Screening crystals of four elements for minimum direct gap

We seek, among 11 crystals of four elements, a crystal whose minimum direct gap is 9.229 eV to within 0.200 eV. Each candidate is calculated in turn using HSE06 in VASP. These calculations start from structures relaxed with PBEsol.

The candidates and their known mean atomic masses:

| candidate | structure | mean atomic mass (u) |
|---|---|---|
| ZrTi2Pb3O9 | Cmm2 | 64 |
| YScSi2O7 | C2 | 27 |
| CaTi2ZnO6 | P4/mmm | 30 |
| Hg2PbSeS2 | I-4m2 | 125 |
| Zn2Pb2TeSe3 | Pm | 114 |
| Ca2Ti2S3O3 | Fmm2 | 32 |
| Ba2LiScO4 | P4/mmm | 49 |
| ZrTiPb2O6 | Cm | 65 |
| Al2GaInP4 | P3m1 | 45 |
| Sc2AlGaN4 | P4/mmm | 30 |
| K2NaScF6 | Fm-3m | 26 |

For crystals of four elements, earlier results indicate that the minimum direct gap is mostly smaller where the mean atomic mass is higher. The choice of candidates follows this trend. A first calculation, for Hg2PbSeS2, yields a minimum direct gap of 1.101 eV. The result falls short of the target. We therefore choose K2NaScF6, whose mean atomic mass is lower (26 u), and obtain 9.135 eV. The search therefore ends with this crystal.